# A hunt through elemental crystals for a given Young's modulus

The search covers 9 elemental crystals. The goal is a Young's modulus of 16.1 GPa, within 2.0 GPa. One by one, candidates get a SevenNet-l3i5 calculation in SevenNet. Earlier calculations supply one number per candidate: its mean nearest-neighbour distance. The table gives these numbers.

| candidate | mean nearest-neighbour distance (Å) |
|---|---|
| Ti (hcp) | 2.8691 |
| Ge (Ia-3) | 2.4809 |
| Ge (diamond) | 2.4897 |
| Al (hcp) | 2.8263 |
| Tc (fcc) | 2.7462 |
| Sn (I4/mmm) | 3.3291 |
| Te (P3_121) | 2.8819 |
| Y (hcp) | 3.5481 |
| Sn (diamond) | 2.8812 |

A rule of thumb guides the next pick. In earlier results for elemental crystals, those with a larger mean nearest-neighbour distance mostly have a lower Young's modulus.

For Al, the first candidate, the Young's modulus is 48.1 GPa.

Too high. Te has a larger mean nearest-neighbour distance, namely 2.8819 Å, so it comes next. It gives 17.2 GPa.

So the search has found its crystal. It took two runs.